## Biaxial strain in the (11-20) plane needed for the target volume per atom of VPbS2 (P6_3/mmc)

Using rev-vdW-DF2 in CP2K 2026.2, we search for the biaxial strain in the (11-20) plane at which the volume per atom of VPbS2 (P6_3/mmc) equals 19.685 Å³ within 0.040 Å³. At present, runs can be done only at -3, -2, -1 and 0 %.

Starting at 0 % gives 20.562 Å³. It is known that stretching a crystal usually gives it more volume. With the value too high, the next setting is −1 %, and it gives 20.245 Å³.

A linear estimate from the last two runs puts the target near −2.8 %. We run at −3 %, the closest available setting, and get 19.675 Å³. The result meets the target of 19.685 Å³ within tolerance, and the search is complete.